**WMoO6 (single layer): finding the biaxial strain in its plane that gives a chosen effective electron mass**

I looked for the biaxial strain in its plane at which WMoO6 (single layer) has an effective electron mass of 0.55 mₑ, allowing 0.01 mₑ either way, and used GLLB-SC in GPAW 26.7.0 for every run. All structures come from an earlier relaxation with r2SCAN, and I used them as they were. Runs can be done at -2, -1, 0 and +1 % and at no other setting.

At 0 %, the first run gave 0.59 mₑ.

The result lies above the target, but one run says nothing about the direction, so I added a run at -1 %. That gave 0.53 mₑ.

No setting met the tolerance. The target of 0.55 mₑ lies between the results for -1 % and 0 %, which are neighbouring settings, but neither result is close enough. The closer of the two is -1 %, at 0.53 mₑ. A straight line between the two results reaches the target at about -0.7 %.